The task was to determine at which biaxial strain in the (001) plane Al2GaInSb2As2 (Pm) has an in-plane stress of -1.5 GPa to within 0.3 GPa. I answered it with r2SCAN runs in VASP. My runs are restricted to a fixed set of settings, namely -2.4, -1.2, +1.2 and +2.4 %.

I started at +2.4 % and obtained 2.7 GPa. So far the result is too high. It is known that more stretching needs more tensile stress. On that basis I continued with -1.2 %, which gave -1.5 GPa. The result lies within the tolerance of the target, so no further runs are needed.